The volume per atom of Al2AsP (P-4m2) depends on the strain along [110] under uniaxial stress. Runs with r2SCAN in GPAW 26.7.0 are used to find where it comes to 21.646 Å³, within 0.006 Å³. Runs can only be done at -1.5, -1, -0.5 and 0 %. Nothing in between is available.

We start at 0 % and obtain 21.724 Å³. So far the result is too high. It is known that stretching a crystal usually gives it more volume. This points to -1 % as the next setting, and it gives 21.650 Å³. The target of 21.646 Å³ is met within the tolerance, and the search finishes after two runs.